Calculations with DD-RSH-CAM in VASP 6.6.1 were run for SiO2 (P6_322) to find the share of Si replaced by Sn giving a band gap of 8.9 eV, within 0.2 eV. The calculations started from crystal structures that had been relaxed with HSE06. The available settings were 0, 25, 50, 75 and 100 %, and no runs were made at other values.

The first run, at 75 %, gave 6.9 eV.

Because the value was too low and one run could not tell the direction, the next run was placed at 50 %. It gave 8.2 eV.

The last two runs, joined by a straight line, pointed to about 37 %. The next run was therefore made at 25 %, the nearest available setting, and gave 8.9 eV.

This was within the tolerance, and the search ended there.